### Matching a required minimum direct gap of SiGe (zinc blende) through the thickness of a hydrogen-capped film with (110) faces

The aim of this part was to find the thickness of a hydrogen-capped film with (110) faces at which the minimum direct gap of SiGe (zinc blende) reached 1.8 eV, within 0.1 eV. To answer this, calculations were run with r2SCAN in VASP 6.6.1. For the geometry, structures that had previously been relaxed with PBEsol were used. For this question, the available settings were 3.9, 5.9, 7.8 and 9.8 Å, and each run used one of these values.

The first setting tried was 7.8 Å, and the result was 1.5 eV.

The value was below the target. Since one run could not show the direction, a second run was made at 9.8 Å, which gave 1.3 eV.

The last step had moved the result away from the target, so the search turned to the other side. The run at 5.9 Å gave 1.8 eV.

This was within the tolerance of the target, so the search ended.